The share of Al replaced by In at which the density of ScAl3O6 (R3) reaches 5.0 g/cm³, within 0.1 g/cm³, is sought by calculations with PBEsol in GPAW 26.7.0. Only the settings 0, 33.3, 66.7 and 100 % are available for runs.

The search is started at 0 %, where 4.0 g/cm³ is obtained. The first run was made at one end of the available settings, and its value was too low. Only settings on one side remain, so 33.3 % was run next. It gave 5.0 g/cm³. This is within the tolerance, and the search ends after two runs.